### Screening crystals that contain carbon for a specified minimum direct gap

This entry documents a search among 15 crystals that contain carbon for a minimum direct gap of 0.76 eV (tolerance 0.10 eV), evaluating candidates individually with SCAN in VASP.

The mean nearest-neighbour distance of each candidate is known from earlier calculations and is listed below.

| candidate | structure | mean nearest-neighbour distance (Å) |
|---|---|---|
| BaMgC4 | Cmmm | 1.687 |
| ZrSi4C5 | P3m1 | 1.917 |
| KCdHCO3 | P-6m2 | 1.655 |
| Si13C | R3 | 2.190 |
| KCdCO3F | P-6m2 | 1.758 |
| NaCNO | R3m | 1.496 |
| SiC3 | P-4m2 | 1.689 |
| CaC2 | I4/mmm | 1.693 |
| CaMgC4 | Cmmm | 1.607 |
| LiC | Immm | 1.721 |
| SiC | P-6m2 | 1.767 |
| Si4GeC5 | P3m1 | 1.891 |
| ZrC | zinc blende | 2.201 |
| HfC | P6_3mc | 2.141 |
| MgBeC4 | Cmmm | 1.484 |

Among crystals that contain carbon, a larger mean nearest-neighbour distance has mostly gone with a smaller minimum direct gap in earlier results, and the search uses this as a guide.

1. Calculated first, BaMgC4 has a minimum direct gap of 2.62 eV.
2. As the result exceeds the target, the next candidate should have a larger mean nearest-neighbour distance. Si13C, with 2.190 Å, yields 1.59 eV.
3. To bring the result down, a crystal with a larger mean nearest-neighbour distance is chosen, namely ZrC at 2.201 Å, and it yields 0.78 eV.

With this result the target of 0.76 eV is met within the tolerance, and this crystal is therefore the answer.